This search looks for the pressure that brings the mean nearest-neighbour distance of SrTi2SnSe6 (P4/mmm) to 2.69 Å within 0.01 Å. All runs use PBE in VASP 6.6.1. Only the settings 0, 1.5, 3, 4.5 and 6 GPa were available for the runs.

The first run, at 0 GPa, gives 2.71 Å.

It is known that pressure usually brings the atoms closer together. With the current value too high, this points to 1.5 GPa, and the result there is 2.69 Å.

Here the target of 2.69 Å is met within the tolerance, after two runs in total.